Screening crystals with the Heusler structure that contain niobium by transverse speed of sound

Goal: a transverse speed of sound of 1.6 km/s, within 0.1 km/s, among 8 crystals with the Heusler structure that contain niobium. Candidates are calculated singly with PBEsol in Quantum ESPRESSO.

Before the search, the mean nearest-neighbour distance of each candidate is known from previous calculations, as listed below.

\begin{tabular}{lr}
\hline
candidate & mean nearest-neighbour distance (Å) \\
\hline
NbWMo2 & 2.7397 \\
NbV2W & 2.6696 \\
NbAlRu2 & 2.6511 \\
TiNbMo2 & 2.7365 \\
TiTaNb2 & 2.8172 \\
NbAlCu2 & 2.6146 \\
NbGaFe2 & 2.5284 \\
TiNbRu2 & 2.6789 \\
\hline
\end{tabular}

Among crystals with the Heusler structure that contain niobium, a larger mean nearest-neighbour distance mostly goes with a lower transverse speed of sound, as earlier results show. The search uses this to pick candidates.

The calculation for NbV2W, the first candidate, gives 2.0 km/s. Above the target: the next choice is TiNbMo2, with a larger mean nearest-neighbour distance of 2.7365 Å, giving 2.3 km/s. For TiNbMo2, the result lies further from the target than before. This shows that the mean nearest-neighbour distance does not determine everything. With the result too high, TiTaNb2 came next because of its larger mean nearest-neighbour distance (2.8172 Å). It gave 1.6 km/s. The match is within the tolerance, so the search over crystals is complete.